The question is which of 13 crystals of space group C2/m reaches a volume per atom of 12.633 Å³ to within 0.800 Å³. Candidates are calculated one after another with SevenNet-0 in SevenNet.

Known mean atomic mass of the candidates:

| candidate | mean atomic mass (u) |
|---|---|
| Ti5SnN6 | 36.84 |
| Li3Co2AgO6 | 28.55 |
| LaTaSn2O6 | 65.33 |
| Y4PClO4 | 48.60 |
| La4SiO8 | 54.75 |
| Ni3Se4 | 70.28 |
| TaW6 | 183.43 |
| Cs2CuAuO2 | 93.06 |
| CsRbSc2Se4 | 78.02 |
| CaH2Se3CCl | 40.81 |
| NaBiO3 | 55.99 |
| Zn2Al3 | 42.34 |
| Co6Ru | 64.95 |

Among crystals of space group C2/m, earlier calculations indicate that a higher mean atomic mass usually goes with a larger volume per atom, and the search is guided accordingly.

First to be calculated is CaH2Se3CCl, with 21.117 Å³. Too high. Moving to a lower mean atomic mass, the search takes Li3Co2AgO6, whose mean atomic mass is 28.55 u, and obtains 9.734 Å³. Estimate (straight line through the last two results): mean atomic mass about 31.67 u. Nearest remaining: Ti5SnN6 (36.84 u). Result: 10.222 Å³. After three runs, the search was stopped. The selection rule, applied to the data collected, places the required mean atomic mass between 36.84 u and 40.81 u. No untried candidate lies within these bounds. Nearest result: Ti5SnN6, with 10.222 Å³.